The question for BaNiO2 (Cmcm) is at which share of Ba replaced by Sr its lattice parameter b reaches 8.98 Å, within 0.03 Å. We answer it with r2SCAN calculations in VASP 6.6.1. The choice is restricted to the settings we can actually run, which are 0, 25, 50, 75 and 100 %.

Our first run is at 100 %. It comes out at 8.61 Å.
Run one was already at the end of the range, and the value was too low. That leaves one direction to go, so the next run used 75 %. Result: 8.77 Å.
From the last two runs, a linear estimate lands at about 42 %. The closest setting we can use is 50 %. Result: 8.97 Å.
The search ends here after three runs: 50 % gives 8.97 Å, within tolerance of the target of 8.98 Å.